### Tuning the mean nearest-neighbour distance of TaSbO5 (I4mm) through the pressure

To find the pressure at which TaSbO5 (I4mm) attains a mean nearest-neighbour distance of 1.8937 Å, within 0.0010 Å, we performed a series of PBE calculations with GPAW. Since runs are possible only at 0, 1.5, 3 and 4.5 GPa, the answer is restricted to these values.

At 4.5 GPa, the initial run gives 1.8872 Å.

It is known that pressure usually brings the atoms closer together. As the current result was too low, this pointed to 3 GPa as the next setting, and the run there gave 1.8940 Å.

The run at 3 GPa meets the target with a value of 1.8940 Å, concluding the search after two runs.

Interpolation between the existing runs indicates that exactly 1.8937 Å corresponds to a setting of about 3.07 GPa.